Calculations with rVV10 (VASP 6.6.1) were used to establish which pressure brings the density of GaB3As2N2 (Pmm2) to 4.0 g/cm³, with a tolerance of 0.1 g/cm³. Runs are restricted to 0, 2, 4 and 6 GPa.

The first run, at 4 GPa, gives 4.3 g/cm³.

It is known that pressure raises the density. With the current value too high, 0 GPa is chosen next and yields 4.0 g/cm³.

The result meets the target of 4.0 g/cm³ within the tolerance, which ends the search.